# A search among crystals that contain aluminium for a crystal with a given maximum zone-centre phonon frequency without LO shift

This protocol describes a search through 11 crystals that contain aluminium for a maximum zone-centre phonon frequency without LO shift of 797 cm⁻¹, within 20 cm⁻¹. The candidates are calculated one by one with VASP at the PBEsol level. The table below lists the mean atomic mass of each candidate, which is already known.

```
candidate   structure  mean atomic mass (u)
AlGa2As3         P3m1                    65
LaTiAl4        P6/mmm                    49
CaAlSiH          P3m1                    24
Al4GaSb5          R3m                    79
SrAl2P2      P6_3/mmc                    41
AlGa2In3P6         Pm                    58
Al4Bi3As        P-4m2                   101
AlGaTlP3         P3m1                    66
TiAl2           P-3m1                    34
InAlSb2         P-4m2                    96
Sc2Al2InN5     I4/mmm                    33
```

Earlier results for crystals that contain aluminium show that those with a higher mean atomic mass mostly have a lower maximum zone-centre phonon frequency without LO shift. This guides the choice of the next candidate. We begin with TiAl2. Result: 299 cm⁻¹. Too low. The next candidate should have a lower mean atomic mass, so we take CaAlSiH, whose mean atomic mass is 24 u. Result: 1186 cm⁻¹. The last two results, on a straight line, point to a mean atomic mass of roughly 28 u. Among those left, Sc2Al2InN5 is closest (33 u). Result: 783 cm⁻¹. The search is complete: this is the crystal we were after, found after three runs.